Question: which of 12 crystals that contain lead has a volume per atom of 35.3 Å³, within 0.8 Å³? We calculate the volume per atom one candidate at a time, using PBE in the unnamed code. The table below gives the known mean atomic mass of each candidate.

| candidate | structure | mean atomic mass (u) |
|---|---|---|
| Sn2Pb4TeSeS4 | Amm2 | 116.8 |
| BaSrHfPbO6 | F-43m | 70.7 |
| CdPbSe2 | R-3m | 119.4 |
| SrLa4PbO8 | Amm2 | 69.9 |
| Lu3PbS4 | Pm-3m | 107.5 |
| Ga2PbTe4 | I-4m2 | 122.4 |
| PbSb2Te4 | I-4m2 | 137.3 |
| Sn3Pb3Te5S | Pmmm | 137.3 |
| SiSn2Pb5 | R3m | 162.7 |
| NbAlPb2O6 | Pmm2 | 63.0 |
| PbS | rock salt | 119.6 |
| Si5GePb2 | Cm | 78.4 |

Earlier results for crystals that contain lead show a trend. Those with a higher mean atomic mass mostly have a larger volume per atom. We use this to guide the choice.

First up is CdPbSe2, with a volume per atom of 26.6 Å³. This is too low. So we pick a crystal with a higher mean atomic mass: SiSn2Pb5, at 162.7 u. It gives 38.9 Å³. Too high. We move to a lower mean atomic mass and try PbSb2Te4 (137.3 u). The result is 35.5 Å³. This crystal meets the target of 35.3 Å³ within the tolerance. We stop here, after three runs.